### On the thickness of a film with (11-20) faces required for a given electron affinity of Mg2SeS (R3m)

For Mg2SeS (R3m), the thickness of a film with (11-20) faces is sought at which the electron affinity equals 3.60 eV within a tolerance of 0.01 eV. The calculations are done with LDA in GPAW. Runs are possible at 6.1, 10.1, 14.2 and 18.2 Å, and at no intermediate or other setting.

A first run is made at 6.1 Å. It gives 3.46 eV. The first run, at the extreme setting, gave a value that was too low, which leaves only one direction open. The run at 10.1 Å comes next and yields 3.55 eV.

The change was in the right direction but too small. Moving further, to 14.2 Å, gives 3.60 eV. This lies within the tolerance of the target value, and no further runs are needed.